Which of 9 crystals of space group Fm-3m that contain oxygen reaches a lattice parameter a of 8.084 Å, within 0.030 Å? To answer this, the lattice parameter a is computed with HSE06 in the unnamed code for one candidate at a time.

The following table lists the known mean atomic mass of each candidate.

| candidate | mean atomic mass (u) |
|---|---|
| Ba2TiTaO6 | 60 |
| ScTaPb2O6 | 74 |
| KBaHf2O6 | 63 |
| Ca2SiGeO6 | 28 |
| Ba2TaBiO6 | 76 |
| Ba2TaInO6 | 67 |
| Ba2TaAsO6 | 63 |
| Ba2AlRuO6 | 50 |
| Ca2AlRuO6 | 30 |

Among crystals of space group Fm-3m that contain oxygen, earlier results show that those with a higher mean atomic mass mostly have a larger lattice parameter a. This guides the choice of the next candidate.

The search starts with ScTaPb2O6, and the calculation gives 8.122 Å. With the last result too high, KBaHf2O6 is chosen next for its lower mean atomic mass of 63 u. Its calculation gives 8.331 Å. For KBaHf2O6 the value moved away from the target, which the rule of thumb did not predict. The mean atomic mass therefore does not decide the outcome alone, and the search continues. Since the result lies above the target, a crystal with a lower mean atomic mass is taken next: Ba2AlRuO6, at 50 u, which gives 7.866 Å. From the last two points, a linear estimate suggests a mean atomic mass of roughly 56 u. The candidate nearest to this is Ba2TiTaO6, with 60 u, and its result is 8.072 Å. This crystal is therefore the one the search was looking for, and the search ends after four runs.